At which biaxial strain in the (001) plane does the density of SrGa2As2 (P2_1/c) reach 5.39 g/cm³, within 0.01 g/cm³? This is answered here by calculations with PBEsol in GPAW. Calculations are available only at the following settings: -3, -2, -1 and 0 %.

Run one is made at 0 %. It gives 5.27 g/cm³. The value so far is too low. Since stretching a crystal usually lowers its density, the next setting to try is -1 %, which gives 5.33 g/cm³. Drawing a straight line through the last two points gives about -2.0 % for the target. The nearest setting we can use is -2 %. It gives 5.39 g/cm³. This is close enough to 5.39 g/cm³ to stop, after three runs in total.

The complete set of runs described here is given in the table that follows, in chronological order.

```
strain (%),density (g/cm³)
0,5.27
-1,5.33
-2,5.39
```